The target is a volume per atom of 14.96 Å³ for CaCN2 (R-3m), with a tolerance of 0.02 Å³. The setting varied is the biaxial strain in the (0001) plane. Each run uses SevenNet-0 in SevenNet. Calculations are available only at -1, -0.5, 0, +0.5 and +1 %.

Run 1 is at 0 % and gives 14.86 Å³. A result that is too low calls for a change of setting. The change is chosen because stretching a crystal usually gives it more volume. +1 % is taken next. It yields 15.08 Å³. A straight line through the last two runs reaches the target at about +0.45 %. The nearest available setting is +0.5 %. It gives 14.97 Å³. This value is close enough to the target. The search is complete.